**Biaxial strain in the (010) plane required for a chosen strain normal to the plane in GaInTe2 (I222)**

At what biaxial strain in the (010) plane does the strain normal to the plane of GaInTe2 (I222) reach 0.967 %, within 0.200 %? We answer this with MACE-MPA-0 calculations in MACE 0.3.16. Calculations can only be run at the following settings: -2, -1, +1 and +2 %.

We started at +2 %, which gives -2.012 %. The current value is too low. As a crystal that is stretched in a plane usually gets thinner across it, -1 % is the sensible next step, and it gives 1.087 %. That is within the tolerance of the target, so the search stops here. By interpolation, the value 0.967 % itself lies at about -0.88 %.